At which biaxial strain in the (0001) plane does the mean nearest-neighbour distance of NiS (NiAs type) reach 2.403 Å, within 0.002 Å? We answer this with PBE calculations in the unnamed plane-wave code. The choice of settings is limited to 0, +1.2, +2.4 and +3.6 %.

The first run, at 0 %, gives 2.378 Å. The value so far is too low. Since stretching a crystal usually moves its atoms apart, the next run uses +1.2 %. It gives 2.390 Å.

Fitting a straight line to the last two results puts the target near +2.5 %. The run at +2.4 %, the nearest setting, gives 2.404 Å. This falls within the tolerance. The search is complete after three runs.